Which of the crystals of space group P31m has the wanted band gap

Of 13 crystals of space group P31m, one is sought whose band gap is 3.223 eV, within 0.100 eV. Runs use PBE in GPAW, one candidate after another. The structures had been relaxed beforehand with PBEsol. The candidates, with their known mean atomic mass:

| candidate | mean atomic mass (u) |
|---|---|
| Mg3SeS2 | 36.0 |
| InB5N6 | 21.1 |
| Ga6As5N | 67.2 |
| Mg3Zn2CdSe6 | 65.8 |
| MgCd5O6 | 56.9 |
| Zn2CdO3 | 48.5 |
| AlGa5N6 | 38.3 |
| AlGa5As6 | 68.8 |
| MgZn5O6 | 37.3 |
| Cd3SeS2 | 80.1 |
| AlGa5Sb6 | 92.2 |
| Hf3WMo2C3N3 | 82.4 |
| NiBi2 | 158.9 |

For crystals of space group P31m, earlier results link a higher mean atomic mass with a smaller band gap in most cases. That trend steers the choice of candidate.

The first candidate is AlGa5As6, with a band gap of 0.697 eV. Since the value is too low, InB5N6 is chosen for its lower mean atomic mass of 21.1 u. Its result is 4.417 eV. A straight line through the two latest results meets the target at a mean atomic mass of about 36.4 u. Mg3SeS2 (36.0 u) is the nearest still untried, and it gives 3.163 eV. This is the crystal that was looked for, so the search ends here.